This section searches 13 films with (11-20) faces for an ionisation energy of 5.153 eV within 0.060 eV. Each candidate is calculated in turn with LAK in VASP. We use crystal structures that were relaxed beforehand with PBE.

Previous calculations already determine the band gap for every candidate, which the table summarises.

```
candidate          crystal structure                   film  band gap (eV)
MgCdSeS(11-20)                   R3m                  8.4 Å           2.83
Al2AsP(11-20)                   P3m1                  7.9 Å           2.38
B2SbAs(11-20)                   P3m1                  3.6 Å           1.22
Al5B5As8P2(11-20)                  –  9 Å, P at the surface           0.82
CdPbTeSe(11-20)                  R3m                  8.7 Å           2.09
Al2SbAs(11-20)                   R3m                  8.5 Å           1.35
Ga2SbAs(11-20)                  P3m1                 10.6 Å           1.08
K4ZnP2(11-20)                   R-3m                  5.7 Å           0.66
Al2GaSb2As(11-20)               P3m1                  4.3 Å           1.82
InN(11-20)                  wurtzite                  9.0 Å           0.67
GaAlP2(11-20)                    R3m                  3.9 Å           2.59
Si(11-20)                        R-3        7.1 Å, H-capped           1.89
SiGe2Sn(11-20)                   R3m        8.4 Å, H-capped           1.45
```

For films with (11-20) faces, earlier results link a larger band gap to a mostly higher ionisation energy, and the search relies on this link.

1. The first candidate is CdPbTeSe(11-20), and its ionisation energy comes out as 5.339 eV.
2. This is too high, so we turn to a crystal with a smaller band gap: Si(11-20), with 1.89 eV, which gives 5.120 eV.

This crystal meets the target of 5.153 eV, and the search stops.